The pressure that gives GaInN2 (R-3m) a chosen band gap

The search varies the pressure until the band gap of GaInN2 (R-3m) matches 0.56 eV within 0.02 eV, using PBEsol in VASP 6.6.1. Runs are possible at 0, 4, 8 and 16 GPa only.

Starting at 0 GPa, the calculation gives 0.51 eV. The first result, from a setting at the end of the range, lies below the target. The remaining settings all lie on one side, and the search picks 4 GPa from them. This run returns 0.60 eV. The search ends without a match. The results for 0 GPa and 4 GPa, two adjacent settings, enclose 0.56 eV but both miss the tolerance. Of the two, 4 GPa comes closest with 0.60 eV. Interpolating linearly between them gives an estimate of about 2.2 GPa.